Here the pressure serves as the setting to be tuned. The goal is an elastic constant C13 of 201.6 GPa for PdO (P4_2/mmc), within 4.0 GPa, as calculated with PBEsol in VASP. The calculations are available only at the following settings: 0, 5, 10 and 15 GPa.

At 10 GPa, the result is 225.5 GPa. Since the value is too high and one run gives no direction, the next run is at 0 GPa. It yields 171.9 GPa. Drawing a straight line through the last two points places the target near 5.5 GPa. At 5 GPa, the nearest setting, the result is 199.2 GPa. This result lies within the tolerance, so the search ends here.